# Screening crystals that contain oxygen for a target transverse speed of sound

A transverse speed of sound of 3.175 km/s, with a tolerance of 0.080 km/s, is to be found among 16 crystals that contain oxygen. Each candidate is calculated separately with SevenNet-l3i5+D3(BJ) in SevenNet. Already known for each candidate is the mean atomic mass, as listed here:

```
candidate,mean atomic mass (u)
TiSnPb2O6 (P4mm),67.70
MgZnAlGa3O8 (R3m),32.42
ScGaIn2O6 (P-6m2),44.03
ZnSiO3 (Cm),28.29
ScAlCu2O4 (P2/m),32.88
ZrHfGe2O8 (I-4),45.25
Ta6NbSbN8O8 (P1),64.18
MgTi2NiO6 (R3),27.47
Sr2Ca2BiSbO (I4mm),86.02
MgZnSi2O6 (Pmc2_1),24.18
Ba3Ta2O8 (R-3m),69.38
AlNO4 (P3_221),17.50
AlInO3 (R32),37.96
ZnAlTlO4 (R3m),51.53
ScInCdO4 (R3m),48.03
Si2GePbO8 (C2),38.67
```

Previous results on crystals that contain oxygen were used as a guide. For these, a higher mean atomic mass has mostly been accompanied by a lower transverse speed of sound.

The first candidate is AlNO4, for which a transverse speed of sound of 3.627 km/s is obtained.

As the result is above the target, MgTi2NiO6 was chosen next for its higher mean atomic mass (27.47 u). This gives 4.052 km/s.

With MgTi2NiO6, the value moved away from the target, which the rule of thumb did not predict. Mean atomic mass therefore does not account for everything, and more candidates are tried. As the result is above the target, ScInCdO4 was chosen next for its higher mean atomic mass (48.03 u). This gives 2.490 km/s.

The linear estimate based on the last two points gives a mean atomic mass of about 39.01 u. Among the candidates not yet calculated, Si2GePbO8 is closest at 38.67 u. It gives 2.070 km/s.

Against expectation from mean atomic mass, the result for Si2GePbO8 is further off. Thus mean atomic mass is not all that counts, and the search proceeds. As the result is below the target, ZnSiO3 was chosen next for its lower mean atomic mass (28.29 u). This gives 3.213 km/s.

This is therefore the crystal that was being looked for, with the target of 3.175 km/s met within tolerance.